Problem: at which biaxial strain in the (001) plane does the volume per atom of Ba2Ti2Co2As4O (I4/mmm) reach 20.486 Å³, within 0.030 Å³? We answer this with PBE calculations in VASP. Calculations are available only at the following settings: -1.2, 0, +1.2 and +2.4 %.

Starting at 0 %, the calculation yields 20.056 Å³. Physics tells us that stretching a crystal usually gives it more volume. With the current value too low, the search moves to +2.4 %, which gives 20.495 Å³. With this result inside the tolerance, the search ends after two runs. For exactly 20.486 Å³, interpolation between the runs gives about +2.35 %.